Which of 15 crystals of space group P-3m1 has an elastic constant C13 of 152.91 GPa, within 7.00 GPa? The elastic constant C13 is calculated for one candidate at a time with PET-OMat-S in UPET.

Values of the mean nearest-neighbour distance from earlier calculations are given for each candidate in the table below.

| candidate | mean nearest-neighbour distance (Å) |
|---|---|
| Fe3Co2Ni | 2.45 |
| CuAu2Pt3Sn6 | 2.73 |
| Cr2Si | 2.45 |
| Al6Cu2Ru | 2.51 |
| Ta5VC4 | 2.15 |
| NaLiAg2Te2 | 2.95 |
| TiTaCrN3 | 2.11 |
| Sr4HgSnS6 | 2.96 |
| MnCrSe2 | 2.65 |
| SrCa2As2 | 3.01 |
| AlWN2 | 2.07 |
| CuAg3Sn4 | 2.78 |
| Ni2RuGe6 | 2.49 |
| MgPb2Te2Se | 3.06 |
| HfMoN2 | 2.23 |

In earlier results for crystals of space group P-3m1, those with a larger mean nearest-neighbour distance have mostly shown a lower elastic constant C13. The search makes use of this.

The first candidate is Cr2Si, with an elastic constant C13 of 69.27 GPa. With the result below the target, AlWN2 follows, having a mean nearest-neighbour distance of 2.07 Å, which is smaller. Its result is 150.38 GPa. This crystal meets the target within the tolerance and is the one sought, found after two runs.